# Looking through crystals that contain tantalum for the right formation energy

We have 13 crystals that contain tantalum and want one whose formation energy is -1.1677 eV/atom, give or take 0.1000 eV/atom. The formation energy is calculated with the unnamed code at the PBE level, one crystal at a time.

We can make use of the mean atomic mass, which is known for every candidate and given in this table.

```
candidate           mean atomic mass (u)
Ce2TaPO8 (Cm)                         52
HfTaCN (R3m)                          96
TiTaN2 (I4_1/amd)                     64
LuScTa2O8 (C2)                        59
Ta2Al (P4_2/mnm)                     130
Hf2TiTaSi4 (Pmm2)                     87
TaNb6N7 (R-3m)                        60
TaCo3Ir3Mo (Pm)                      129
Ta2O5 (I4/mmm)                        63
TaNbP2 (P3m1)                         84
TaGeSnC (Pmm2)                        96
TaIr3 (Cu3Au type)                   189
Ta2CuPt (P4/mmm)                     155
```

A helpful pattern from earlier results on crystals that contain tantalum is that a higher mean atomic mass usually comes with a higher formation energy. We follow it when choosing.

The first candidate is TaIr3. Its formation energy comes out as -0.6806 eV/atom. That is too high, so we pick a crystal with a lower mean atomic mass: Ta2CuPt, whose mean atomic mass is 155 u. It gives -0.1182 eV/atom. This time the rule of thumb fails: Ta2CuPt is further from the target than before. So mean atomic mass is not all that counts, and we keep going. Since the value is too high, we look for a lower mean atomic mass. TaCo3Ir3Mo has 129 u, and its result is -0.3282 eV/atom. Too high. Following the rule of thumb, we move to a lower mean atomic mass and try HfTaCN (96 u), which gives -1.1068 eV/atom. This lies within the tolerance, so we have found our crystal after four runs.